We search among 14 crystals that contain cadmium for one whose band gap equals 2.7 eV to within 0.1 eV. Each candidate is calculated in turn, using GLLB-SC in GPAW. The structures used here were not relaxed with the same method but had been relaxed beforehand with PBE.

The mean atomic mass is already known for every candidate, and the table below lists it.

```
candidate      structure  mean atomic mass (u)
MgCd3Se2S2          Cmm2                    73
MgCdTe2              R3m                    98
MgCd3S4            P-43m                    61
MgCd2SeS2           Imm2                    65
Zn2CdSe3            Imm2                    80
Mg2CdHgTe4            Cm                   109
CdHgS2               R3m                    94
Cd2HgSeS2           Imm2                    95
Zn2Cd4Te3Se3          Cm                   100
Tl2CdSnTe4         I-42m                   144
Ca2Cd2SbAsI2        Fmm2                    94
Zn2Cd3Te2Se2S         Cm                    91
Cd2PbSe2S          P-3m1                   104
ZnCd2Te2S             Cm                    96
```

The choice of candidates is guided by what earlier results show for crystals that contain cadmium, namely that those with a higher mean atomic mass mostly have a smaller band gap.

For the first candidate, MgCd3S4, the band gap is found to be 3.1 eV. Because the last value is too high, the next candidate should have a higher mean atomic mass. MgCd3Se2S2, at 73 u, is chosen and yields 2.5 eV. The linear estimate based on the two most recent results is a mean atomic mass of about 69 u. MgCd2SeS2 comes closest among the remaining crystals, at 65 u, and gives 2.7 eV. Because this result meets the target of 2.7 eV within the tolerance, this crystal is the one the search was after.